**Setting the band gap of LiCuS (P6_3/mmc) through the biaxial strain in the (0001) plane**

At which biaxial strain in the (0001) plane does the band gap of LiCuS (P6_3/mmc) reach 0.621 eV, within 0.010 eV? PBEsol calculations in Quantum ESPRESSO answer this. The crystal structures were relaxed with PBE beforehand. Calculations are available only at the following settings: 0, +1, +2 and +3 %.

The first run, at +3 %, gives 0.535 eV. A value that is too low at an extreme setting leaves one direction open. The search moves to +1 %, which gives 0.651 eV. The target lies between the results at +1 % and +3 %, so the next run is at +2 %. It gives 0.593 eV. The target of 0.621 eV falls between the results for +1 % and +2 %, which are neighbours among the available settings. Neither result is within the tolerance, so the search ends without a match. The nearest value, 0.593 eV, comes from +2 %, and linear interpolation places the target at about +1.5 %.